This part of the data set asks which of 12 crystals that contain sulfur has a mean nearest-neighbour distance of 2.3434 Å, within 0.0200 Å. The mean nearest-neighbour distance is calculated for one candidate at a time with SevenNet-0+D3(BJ) in SevenNet 0.13.0.

Below, the candidates are listed with their mean atomic mass, which did not need to be calculated for the search.

```json
[
  {"candidate": "PtSnS4 (P2/m)", "mean atomic mass (u)": 74},
  {"candidate": "BiSbS2I2 (Pmn2_1)", "mean atomic mass (u)": 108},
  {"candidate": "GaS (P-6m2)", "mean atomic mass (u)": 51},
  {"candidate": "LiBS2 (I-42d)", "mean atomic mass (u)": 20},
  {"candidate": "ReTeS (F-43m)", "mean atomic mass (u)": 115},
  {"candidate": "TiSnS4 (P3m1)", "mean atomic mass (u)": 49},
  {"candidate": "MgMnS2 (P-4m2)", "mean atomic mass (u)": 36},
  {"candidate": "Li2GePbS4 (I-4)", "mean atomic mass (u)": 53},
  {"candidate": "Hf3Se2S4 (P-3m1)", "mean atomic mass (u)": 91},
  {"candidate": "ZrS2 (CdI2 type)", "mean atomic mass (u)": 52},
  {"candidate": "Cd5SeS4 (Imm2)", "mean atomic mass (u)": 77},
  {"candidate": "CsRbS (P4/nmm)", "mean atomic mass (u)": 83}
]
```

For crystals that contain sulfur, the mean atomic mass and the mean nearest-neighbour distance have mostly risen together in earlier results. Those with a higher mean atomic mass tend to have a larger mean nearest-neighbour distance, and this guides the choice. First, Cd5SeS4 is calculated. Its mean nearest-neighbour distance is 2.5491 Å. To bring the result down, the search picks a crystal with a lower mean atomic mass: Li2GePbS4 (53 u). It gives 2.3564 Å. It matches the target of 2.3434 Å, so the search ends here.